Target: a lattice parameter c of 7.8981 Å for CoNi3Si4 (R3), within 0.0200 Å. Setting varied: share of Si replaced by Al. Method: PBE in the unnamed code. The data set covers 0, 6.25, 12.5 and 25 % and no other settings.

Run 1 is at 6.25 %. The result is 7.7956 Å.
The result is below the target. A second run at 25 % shows the direction. It gives 7.9361 Å.
Since the target lies between the runs at 6.25 % and 25 %, we try 12.5 %. The result is 7.8562 Å.
There is no setting within the tolerance. The target, 7.8981 Å, lies between the results for 12.5 % and 25 %. No other setting falls between these two. Of the two, 25 % is closer, with 7.9361 Å. A linear estimate for the target is about 19.1 %.